**Matching a density of states near the Fermi level specification within films with (10-10) faces that contain carbon**

Using the unnamed code with r2SCAN, 15 films with (10-10) faces that contain carbon are screened one at a time for a density of states near the Fermi level of 0.86 states/eV per atom, within 0.02 states/eV per atom.

From earlier calculations, the mean nearest-neighbour distance of each candidate is:

```
candidate           crystal structure                   film  mean nearest-neighbour distance (Å)
NbC(10-10)                  NiAs type                  8.1 Å                                2.182
NbSiC2(10-10)                  P6_3mc                 11.0 Å                                1.919
Ti3CN2(10-10)                   P-3m1                  5.2 Å                                1.927
Ta2AlC(10-10)                P6_3/mmc                 13.3 Å                                2.311
Re2C(10-10)                  P6_3/mmc                  5.0 Å                                2.036
TaVC2(10-10)                     R-3m                  5.3 Å                                1.957
Ta5Nb10C6N9(10-10)                  –  7 Å, C at the surface                                2.147
Ta2NbC3(10-10)                  P-3m1                 11.0 Å                                2.117
Ta2C(10-10)                 CdI2 type                 16.1 Å                                2.163
YTaC2(10-10)                     R-3m                  4.7 Å                                2.126
ZrTa2C3(10-10)                  P-3m1                  8.3 Å                                2.084
V2AlC(10-10)                 P6_3/mmc                 12.5 Å                                2.162
LiC6(10-10)                    P6/mmm                 14.9 Å                                1.521
Zr2AlC(10-10)                P6_3/mmc                  5.7 Å                                2.369
Ti3Mo3C2N4(10-10)                   –  7 Å, C at the surface                                2.077
```

Earlier results for films with (10-10) faces that contain carbon show that those with a larger mean nearest-neighbour distance mostly have a higher density of states near the Fermi level. This guides the choice of candidates.

1. A first calculation for Ta2C(10-10) returns 0.51 states/eV per atom.
2. Next, Zr2AlC(10-10), picked for its larger mean nearest-neighbour distance of 2.369 Å because the last value was too low. It returns 0.86 states/eV per atom.

This is the crystal the search was looking for, so it ends here.